Calculations with r2SCAN, performed in VASP, were used to establish at which thickness of a film with (110) faces the density of states near the Fermi level of NiW (P4/mmm) came to 1.027 states/eV per atom within a tolerance of 0.020 states/eV per atom. No settings other than 3.7, 5.6, 7.5 and 9.3 Å could be used for the runs.

A first calculation was carried out at 7.5 Å and gave 0.899 states/eV per atom. The result fell short of the target. With only one run, the direction of change was not yet known, so a further run was made at 3.7 Å, which gave 1.238 states/eV per atom.

Since the target fell between the values at 3.7 Å and 7.5 Å, an intermediate setting, 5.6 Å, was chosen next. The result was 1.019 states/eV per atom. The search was completed at 5.6 Å, where the value of 1.019 states/eV per atom met the target.